For Hf2S (P6_3/mmc), the biaxial strain in the (11-20) plane is to be found at which the density equals 10.983 g/cm³ within 0.010 g/cm³. To this end, a series of calculations is performed in UPET 0.3.1 with PET-MAD-S 1.6. Runs were possible at -0.75, 0, +0.75 and +1.5 % only, and the discussion below is confined to these settings.

As a starting point, the calculation at -0.75 % gives 11.171 g/cm³. At 0 %, the calculation gives 11.083 g/cm³. This setting was selected because the preceding value was too high and because stretching a crystal usually lowers its density. The straight line defined by the last two results crosses the target at roughly +0.85 %. The run at +0.75 %, the nearest setting, gives 10.981 g/cm³. The result agrees with the target of 10.983 g/cm³ to within the tolerance, so no further runs are required.